We need the biaxial strain in the (100) plane that brings the density of La2FeCoSi2 (P-4m2) to 6.264 g/cm³, within 0.008 g/cm³. Runs are made with PET-OMat-S in UPET. Runs are possible at -1.5, -1, -0.5 and 0 % only.

Start at 0 %. Result: 6.248 g/cm³. The last result was too low. The next step follows because stretching a crystal usually lowers its density. It is -1 %, which gives 6.337 g/cm³.

The results at -1 % and 0 % bracket the target. We run at -0.5 %. Result: 6.289 g/cm³. The search ends without a match. -0.5 % and 0 % are neighbours, and their results bracket 6.264 g/cm³. Both miss the tolerance. The closest is 0 % at 6.248 g/cm³. Linear interpolation puts the target near -0.20 %.